I want to know at which pressure the minimum direct gap of CdHgTeSe (R3m) comes to 0.433 eV, within 0.007 eV. To find out, I run HSE06+D3(BJ) calculations in the unnamed plane-wave code. The crystal structures used here had already been relaxed with PBE. The settings at which I am able to carry out runs are 0, 1, 2 and 3 GPa.

The first run, at 0 GPa, gives 0.297 eV.

The first run sat at one end of the available settings and fell short. That leaves me settings on one side only. The next is 1 GPa, and it gives 0.347 eV.

A linear estimate based on the last two runs gives about 2.7 GPa. Since 3 GPa is the nearest setting available, I run it and find 0.431 eV.

That is close enough to the target of 0.433 eV, and I stop after three runs.